### LiGaTe2 (I-42d): control of the mean nearest-neighbour distance by variation of the pressure

For LiGaTe2 (I-42d), the pressure is sought at which a mean nearest-neighbour distance of 2.6276 Å is obtained, with a tolerance of 0.0020 Å. All runs were carried out with PET-OMAD-S in UPET 0.3.1. Runs are possible at 0, 0.5, 1 and 2 GPa only, and no other settings were considered.

The search is started at 0 GPa, which yields 2.6494 Å. Because pressure usually brings the atoms closer together, and the current value is too high, the search was moved to 1 GPa. There, 2.6266 Å was obtained.

The target value, 2.6276 Å, is thus reached within the tolerance, and the search was stopped. The setting that would give exactly 2.6276 Å is estimated by interpolation to be about 0.956 GPa.